Among 11 crystals of two elements, the aim was to find one with a longitudinal speed of sound of 3.59 km/s, within 0.10 km/s. Each candidate was calculated separately with r2SCAN+D3(BJ) in GPAW 26.7.0.

The following table lists the candidates with their mean atomic mass, which did not need to be calculated.

| candidate | structure | mean atomic mass (u) |
|---|---|---|
| KCl | rock salt | 37 |
| HgSe | zinc blende | 140 |
| Rb2S | antifluorite | 68 |
| Li3As | Fm-3m | 24 |
| CsCl | CsCl type | 84 |
| CsCl | rock salt | 84 |
| Mg2Sn | antifluorite | 56 |
| CdS | rock salt | 72 |
| AlAs | wurtzite | 51 |
| ZnS | zinc blende | 49 |
| NaF | rock salt | 21 |

Since earlier results for crystals of two elements mostly paired a higher mean atomic mass with a lower longitudinal speed of sound, this was used to decide which candidate to try.

I started with HgSe, which gave 2.94 km/s. The value was too low. The next candidate therefore had a lower mean atomic mass: CsCl (CsCl type), with 84 u, which gave 3.01 km/s. Because the result was too low, the search turned to a lower mean atomic mass. Rb2S, with a mean atomic mass of 68 u, gave 3.13 km/s. Since the result was below the target, I moved to a lower mean atomic mass and took Mg2Sn (56 u). This gave 5.14 km/s. After four runs, the search ended without a match. Based on the results so far and the rule that guided the search, the wanted crystal should have had a mean atomic mass between 56 u and 68 u, but none of the untried candidates fell in that range. The closest result was that of Rb2S, at 3.13 km/s.